**Screening crystals of space group R3 by band gap**

PBE calculations in FLEUR are run on 11 crystals of space group R3, one at a time, until one shows a band gap of 0.81 eV within 0.10 eV. All structures were taken from an earlier relaxation with PBEsol.

Known values of mean atomic mass for all candidates:

\begin{tabular}{lr}
\hline
candidate & mean atomic mass (u) \\
\hline
LuScAl2O6 & 37.0 \\
LiPb2BiO6 & 72.6 \\
CdCuSn2O6 & 50.9 \\
Mg2HfSnO6 & 44.2 \\
InAu4Sb & 170.7 \\
Fe3PdIr3 & 121.5 \\
Pt4Pb7Sb & 196.0 \\
ScIn3O6 & 48.5 \\
ZrCdAu6Se6 & 132.8 \\
ScGaBi2O6 & 62.9 \\
LuGaIn2O6 & 57.0 \\
\hline
\end{tabular}

In earlier results on crystals of space group R3, the band gap was mostly smaller for those with a higher mean atomic mass. This trend guides the choice. We begin with Mg2HfSnO6. Its band gap comes out as 3.50 eV. This is too high, so the next candidate has a higher mean atomic mass: ZrCdAu6Se6, at 132.8 u. It gives 0.48 eV. A straight line through the last two results puts the target at a mean atomic mass of about 123.1 u. Of the remaining candidates, Fe3PdIr3 comes nearest (121.5 u) and gives 0.00 eV. The result for Fe3PdIr3 moved away from the target, against the rule of thumb, so the mean atomic mass is not all that counts. The search continues. To raise the value, the next choice has a lower mean atomic mass: LiPb2BiO6, with 72.6 u, giving 0.85 eV. This is the crystal the search was looking for. It took four runs.